It was to be determined which of 16 crystals of space group Cmmm has a formation energy of 0.2687 eV/atom within 0.0600 eV/atom. Candidates were calculated one after the other using VASP at the PBE level. The candidates are listed below together with their volume per atom, taken from earlier calculations.

| candidate | volume per atom (Å³) |
|---|---|
| HfTa | 19.97 |
| ZrHfCo4Si4 | 13.44 |
| SiGeS2O2 | 13.52 |
| NbSbSe4 | 27.46 |
| Ta5MoC6 | 11.11 |
| Tm2Co3B6 | 10.20 |
| HfSn3S4O4 | 17.38 |
| SrCaHf2O6 | 13.57 |
| In2CuAu | 21.58 |
| BiSbN2Cl2 | 20.24 |
| CoNiPt2 | 13.45 |
| NbBiN2Cl2 | 19.19 |
| NbMoSi4 | 14.19 |
| Sm11In9Fe4 | 25.35 |
| ZrHfN | 15.85 |
| SrPd4Pt | 19.04 |

For crystals of space group Cmmm, it was found earlier that the formation energy is mostly higher where the volume per atom is larger. This trend is used in selecting candidates. The calculations began with ZrHfCo4Si4, whose formation energy came out as −0.7863 eV/atom. A result below the target was obtained, so HfTa was selected, having a larger volume per atom of 19.97 Å³. The calculation gave 0.1646 eV/atom. Drawing a straight line through the previous two results pointed to a volume per atom of about 20.68 Å³. Among those left, BiSbN2Cl2 (20.24 Å³) was closest. Its result was 0.2590 eV/atom. This crystal meets the tolerance and is recorded as the result of the search, which required three runs.